For KLaTiO4 (P4/nmm), the volume per atom depends on the pressure. The aim is a volume per atom of 13.26 Å³, within 0.05 Å³. We calculate it with PBEsol in VASP. The choice of setting is limited. A run can be made at 0, 2.5, 5 and 7.5 GPa only.

The first setting is 0 GPa. It gives 13.97 Å³. So far the result is too high. It is known that pressure lowers the volume per atom. The search therefore moves to 2.5 GPa. The value there is 13.66 Å³.

On a linear estimate, the target lies at about 5.7 GPa. The nearest setting we can use is 5 GPa. There the value is 13.39 Å³. The last step went the right way, but not far enough. The next run is at 7.5 GPa, further on. It gives 13.15 Å³. The target of 13.26 Å³ falls between the results of 5 GPa and 7.5 GPa, which are adjacent settings. Both miss the tolerance. We therefore report 7.5 GPa as the closest, with 13.15 Å³. A linear estimate gives about 6.4 GPa for the target.

All runs are collected in the following table. They appear in the order of calculation.

```
pressure (GPa),volume per atom (Å³)
0,13.97
2.5,13.66
5,13.39
7.5,13.15
```